This part of the data set records a search for the strain along [111] under uniaxial stress that brings the volume per atom of BP (zinc blende) to 11.340 Å³, to within 0.009 Å³, using calculations with LDA in CP2K. Calculations in this data set can be run only at -1, -0.5, 0, +0.5 and +1 %, and no intermediate settings are available.

The search begins at 0 %, where the result is 11.317 Å³. The value so far was too low, and since stretching a crystal usually gives it more volume, the search moved to +1 %, which gave 11.411 Å³. Since the target falls between the values obtained at 0 % and +1 %, a run is made at +0.5 %, which lies between those settings. It gives 11.364 Å³. Although the target of 11.340 Å³ lies between the results of 0 % and +0.5 %, which are neighbours among the available settings, neither result is within the tolerance, so no setting was found. Of the two, 0 % is closer, at 11.317 Å³, and a straight line through both results reaches the target near +0.24 %.

All of the runs discussed so far are collected in the following table, in the order in which they were made.

```
strain (%)  volume per atom (Å³)
0                         11.317
1                         11.411
0.5                       11.364
```